## Finding the biaxial strain in the (0001) plane that gives Zn2GeSnO6 (R3) a chosen volume per atom

Using PBE in GPAW, we look for the biaxial strain in the (0001) plane that gives Zn2GeSnO6 (R3) a volume per atom of 11.210 Å³, within 0.030 Å³. Only a discrete set of settings can be examined here, namely -2, -1, 0, +1 and +2 %.

The first run, at 0 %, gives 11.062 Å³. The value so far is too low. Since stretching a crystal usually gives it more volume, the next setting lies on the side that corrects this, and it is +1 %. It gives 11.204 Å³. This is close enough to the target, and no further run is needed.